The question here is which of the 12 crystals that contain arsenic comes to a maximum zone-centre phonon frequency without LO shift of 247 cm⁻¹, to within 9 cm⁻¹. Calculations are done one candidate at a time, with PBE+D3(BJ) in VASP 6.6.1. For reference, the mean atomic mass of every candidate is given below.

| candidate | structure | mean atomic mass (u) |
|---|---|---|
| Mg2AsBr | R3m | 50.86 |
| WAs2 | I4/mmm | 111.23 |
| AlInAs2 | R3m | 72.91 |
| Al2AsP | R3m | 39.96 |
| MoAs2 | I4/mmm | 81.93 |
| As4P3I3 | Cm | 77.33 |
| As2Se3 | C2/m | 77.35 |
| As2Te3 | C2/m | 106.53 |
| AlBiAsP | P3m1 | 85.46 |
| InAs | zinc blende | 94.87 |
| As2S3 | C2/m | 49.20 |
| Zn2AsI | P3m1 | 83.15 |

Among crystals that contain arsenic, a higher mean atomic mass has mostly gone with a lower maximum zone-centre phonon frequency without LO shift in earlier results. The search used this as a guide.

MoAs2 is calculated first and gives 230 cm⁻¹. The value is below the target, so As2Se3 is chosen for its lower mean atomic mass of 77.35 u. Its result is 241 cm⁻¹. This crystal is therefore the one sought, and the search ends here.